Using PBEsol in VASP, we calculate the density of 11 crystals of two elements one by one until a value of 18.0 g/cm³, within 0.6 g/cm³, is found.

Before the search begins, the mean atomic mass is known for all candidates. The values are listed below.

| candidate | structure | mean atomic mass (u) |
|---|---|---|
| Ag2H | CdI2 type | 72.2 |
| Bi2Se3 | Pnma | 131.0 |
| PbC | R-3m | 109.6 |
| Ir2N | antifluorite | 132.8 |
| TaAu3 | Fm-3m | 193.0 |
| InPd | CsCl type | 110.6 |
| Sn9Pb | C2 | 127.6 |
| SiS2 | P4_12_12 | 30.7 |
| In4Pd | I4_1/a | 113.1 |
| Li3Sb | P6_3/mmc | 35.6 |
| Co2Si | Pnma | 48.7 |

Earlier results for crystals of two elements show that those with a higher mean atomic mass mostly have a higher density. We use this to guide the choice among the candidates.

Our first calculation is for Li3Sb, and the result is 3.1 g/cm³.

Since the value is too low, we choose TaAu3, which has a higher mean atomic mass of 193.0 u. The calculation yields 18.9 g/cm³.

Too high. Following the rule of thumb, we move to a lower mean atomic mass and calculate Ir2N (132.8 u), which gives 17.7 g/cm³.

With this value inside the tolerance, the search is complete after three runs, and this crystal is the one sought.